# Adjusting biaxial strain in the (110) plane to reach a target density in Ni3Pt (Cu3Au type)

For Ni3Pt (Cu3Au type), we look for the biaxial strain in the (110) plane that gives a density of 12.55 g/cm³ within 0.03 g/cm³. The density is calculated with MEAM, using LAMMPS. Only the following settings can be used in a run: -2, -1, 0, +1 and +2 %.

Starting at 0 %, the calculation gives 12.89 g/cm³. At this point the result is too high. It is known that stretching a crystal usually lowers its density. Applying this, the next setting is +2 %, and the run gives 12.57 g/cm³. No further runs are needed, because this value is within the tolerance. In total, the search took two runs.